To find which of 11 crystals of three elements came to a minimum direct gap of 0.8 eV, within 0.1 eV, candidates were calculated singly in CP2K with optB88-vdW. All crystals were taken in structures that had already been relaxed with rev-vdW-DF2.

For all candidates, the mean atomic mass was known beforehand:

<table>
<tr><th>candidate</th><th>mean atomic mass (u)</th></tr>
<tr><td>MoSeS (P6_3mc)</td><td>68.99</td></tr>
<tr><td>WSeS (P6_3mc)</td><td>98.29</td></tr>
<tr><td>Al3Ga5N8 (Pmm2)</td><td>33.85</td></tr>
<tr><td>WMoSe4 (P-3m1)</td><td>99.28</td></tr>
<tr><td>GeBi4Te7 (P-3m1)</td><td>150.15</td></tr>
<tr><td>Sc4GeTe7 (P-3m1)</td><td>95.47</td></tr>
<tr><td>W2SeS3 (Cm)</td><td>90.47</td></tr>
<tr><td>WMo3Te8 (Pmm2)</td><td>124.37</td></tr>
<tr><td>InPO3 (R3m)</td><td>38.76</td></tr>
<tr><td>Ge2Sb2Te5 (P-3m1)</td><td>114.09</td></tr>
<tr><td>WMoTe4 (Pmma)</td><td>131.70</td></tr>
</table>

Earlier results for crystals of three elements showed that those with a higher mean atomic mass mostly had a smaller minimum direct gap, and this guided the choice of candidates.

1. For the first candidate, WSeS, the result was 1.7 eV.
2. The result was too high, so a crystal with a higher mean atomic mass was taken next: GeBi4Te7, whose mean atomic mass is 150.15 u. It gave 0.4 eV.
3. Taking a linear estimate through the two latest results, the target corresponded to a mean atomic mass of about 134.19 u. WMoTe4 came nearest with 131.70 u and gave 0.8 eV.

This crystal matched the target of 0.8 eV, and the search was ended after three runs.